### In-plane stress of Na2ZnSiO4 (Pc) as a function of biaxial strain in the (001) plane

This part of the data set records a search for the biaxial strain in the (001) plane that brings the in-plane stress of Na2ZnSiO4 (Pc) to 1.85 GPa, to within 0.20 GPa, using calculations with r2SCAN in VASP. Runs can be carried out at -2.4, -1.2, +1.2 and +2.4 % and at no other settings.

At +1.2 %, the starting point, the calculation yields 0.87 GPa.

The result up to here was too low. Given that more stretching needs more tensile stress, the appropriate next setting was +2.4 %, and it gave 1.95 GPa.

This meets the target of 1.85 GPa within the tolerance, and the search stopped after two runs in total.